Which thickness of a film with (11-20) faces puts the electron affinity of MgZnCd2S4 (P3m1) at 3.602 eV, within 0.020 eV? Calculations with PBEsol in GPAW settle it. Runs are only available at 4, 6, 8 and 10 Å.

I started at 10 Å and got 3.978 eV. The value from the first run, at the edge of the available settings, is too high. That leaves one direction only, and 8 Å gives 3.945 eV.

Correct direction, too small a step. Next run at 4 Å: 3.589 eV. That is within the tolerance, so the search stops here.